### The biaxial strain in the (0001) plane needed for a given strain normal to the plane of Re3MoTe4S4 (R3m)

To find the biaxial strain in the (0001) plane at which Re3MoTe4S4 (R3m) has a strain normal to the plane of -2.37 % within 0.20 %, runs at several settings are calculated with PBE in GPAW 26.7.0. Calculations are available only at -3, -1.5, +1.5 and +3 %.

At +1.5 %, the first calculation gives -1.18 %. The value found up to this point is too high. A crystal that is stretched in a plane usually gets thinner across it, so the search moves to +3 %, where the result is -2.29 %. That is close enough to the target of -2.37 %, and the search stops here.